In this exercise, we look for the share of Ge replaced by Ti at which GeO2 (P3_121) has a lattice parameter a of 5.40 Å, to within 0.01 Å. The calculations use PBEsol in Quantum ESPRESSO. Keep in mind that runs exist for 0, 33.3, 66.7 and 100 % only.

The first run, at 100 %, gives 5.71 Å.

Our first run sat at the end of the range of settings, and its value came out too high. Only settings on one side remain, so we try 66.7 % next, which gives 5.40 Å.

The result is within the tolerance, and the search is finished after two runs.